Task: tune the biaxial strain in its plane until GeTe (single layer) has a minimum direct gap of 1.076 eV, within 0.009 eV. All runs are r2SCAN in GPAW 26.7.0. The available settings are limited to -1, 0, +1 and +2 %, and the answer must be sought among these.

First run at 0 %: 1.013 eV.

Too low so far. To see which direction helps, a second run at +1 %: 1.077 eV.

That matches 1.076 eV within the tolerance. Search finished.